The task is to identify which of 8 crystals that contain silicon has an elastic constant C13 within 2.0 GPa of 18.2 GPa, calculating the elastic constant C13 with PET-OMat-S in UPET for one candidate at a time. Values of formation energy from earlier calculations are available for all candidates and are shown in the following table.

| candidate | formation energy (eV/atom) |
|---|---|
| V2CoNi2Si4 (P3m1) | -0.2095 |
| SiSn (wurtzite) | 0.1534 |
| TaV5Si2C4 (P-3m1) | -0.5624 |
| NiPtRuSi6 (P3m1) | -0.3762 |
| ZrSiC2 (R3m) | 0.0323 |
| CoNiPdPtSi8 (R3m) | -0.3528 |
| Pt2RuMo3Si3 (P3m1) | -0.1210 |
| Si4SnC5 (I-4) | -0.0286 |

For crystals that contain silicon, earlier results indicate that the elastic constant C13 is mostly lower where the formation energy is higher. The choice of candidates follows this trend.

1. First, TaV5Si2C4 is calculated. Its elastic constant C13 is 157.3 GPa.
2. Above target, so the search moves to SiSn, with a higher formation energy (0.1534 eV/atom), and obtains 19.5 GPa.

This is the crystal the search was looking for.